Search among crystals of space group I-4m2 for a wanted minimum direct gap

Target minimum direct gap 1.63 eV, tolerance 0.10 eV, among 11 crystals of space group I-4m2. Calculations one candidate at a time, r2SCAN in the unnamed plane-wave code. Candidates and their volume per atom from prior calculations:

| candidate | volume per atom (Å³) |
|---|---|
| Al2CuPSe2 | 21.2 |
| Ga2AgAsSe2 | 24.2 |
| LaNb2InO7 | 16.1 |
| Hf2SiGeO8 | 11.2 |
| Al2InAs2P | 23.7 |
| AlGa4N5 | 11.2 |
| Ga2CuPSe2 | 21.3 |
| Cd5S4O | 23.1 |
| LuScV2O8 | 12.2 |
| MgZn2Hg2Te5 | 32.3 |
| AlGa2As3 | 22.8 |

Earlier results for crystals of space group I-4m2 show that a larger volume per atom mostly goes with a smaller minimum direct gap. This guides the choice of the next candidate.

Starting with Hf2SiGeO8, the minimum direct gap comes out as 5.69 eV.

The result is too high. The next candidate is MgZn2Hg2Te5, with a larger volume per atom of 32.3 Å³. It gives 0.73 eV.

A smaller volume per atom should raise the result. Candidate Ga2AgAsSe2 (24.2 Å³) gives 0.35 eV.

Against the rule of thumb, Ga2AgAsSe2 lands further from the target. The volume per atom alone does not decide the result. Since the value is below the target, Al2CuPSe2 follows, with its smaller volume per atom of 21.2 Å³. It gives 1.34 eV.

Being below the target, this result points to a crystal with a smaller volume per atom. LaNb2InO7, whose volume per atom is 16.1 Å³, gives 1.61 eV.

The target was 1.63 eV, and this crystal meets it. Search stopped after five runs.